SevenNet-l3i5 calculations in SevenNet 0.13.0 locate the biaxial strain in the (001) plane that gives Fe7Co (Im-3m) a mean nearest-neighbour distance of 2.480 Å, within 0.001 Å. We can run calculations only at -2, -1, 0, +1 and +2 %.

The search begins at 0 %, which gives 2.477 Å. The current result is too low, and stretching a crystal usually moves its atoms apart. The search therefore tries +2 % next and obtains 2.484 Å. The linear estimate from the last two runs puts the target near +0.9 %. We run the closest setting, +1 %, and get 2.480 Å. The run at +1 % returns 2.480 Å, which meets the target of 2.480 Å. We stop after three runs.